The target is a volume per atom of 16.11 Å³ for Li2InPd (F-43m), within 0.01 Å³. The setting to vary is the strain along [111] under uniaxial stress. Each run uses PET-MAD-S 1.6 in UPET 0.3.1. Runs are possible only at 0, +0.75, +1.5 and +2.25 %.

We begin at +1.5 % and get 16.14 Å³. The value so far is too high. We know that stretching a crystal usually gives it more volume. So the next setting is 0 %. It gives 16.04 Å³. Draw a straight line through the last two results. It meets the target near +1.05 %. So the next run is at +0.75 %, which gives 16.09 Å³. No available setting hits 16.11 Å³. It lies between the results for +0.75 % and +1.5 %, and both are outside the tolerance. The best is +0.75 %, with 16.09 Å³. A straight line between the two results gives about +1.05 %.